Finding the biaxial strain in the (010) plane at which MgZn2O3 (Cm) reaches a target density

Calculations with MACE-MPA-0+D3(BJ) in MACE 0.3.16 were used to determine the biaxial strain in the (010) plane at which MgZn2O3 (Cm) attains a density of 4.605 g/cm³, within 0.009 g/cm³. Only the settings -1, 0, +1 and +2 % are accessible in the present set of runs.

Starting from 0 %, we obtain 4.667 g/cm³. At this stage the result was too high. It is known that stretching a crystal usually lowers its density, so +1 % was chosen next, giving 4.623 g/cm³. Moving further in the same direction, to +2 %, yields 4.577 g/cm³. Neither +1 % nor +2 %, which are neighbouring settings, gives a result within the tolerance, although the target of 4.605 g/cm³ lies between their values. The closest result is that of +1 %, namely 4.623 g/cm³. A linear estimate between the two points gives about +1.4 %.